# Adjusting the pressure to reach a wanted band gap in MgS (rock salt)

The band gap of MgS (rock salt) depends on the pressure. We look for the pressure at which it equals 2.975 eV, within 0.009 eV. All runs use PBEsol+D3(BJ)-ATM in the unnamed plane-wave code. The calculations are limited to the settings 0, 2.5, 5 and 10 GPa.

At 2.5 GPa, the calculation gives 2.842 eV.

The result is below the target. To learn which way the value moves, we run at 10 GPa. This gives 2.971 eV.

The tolerance is met. The search took two runs.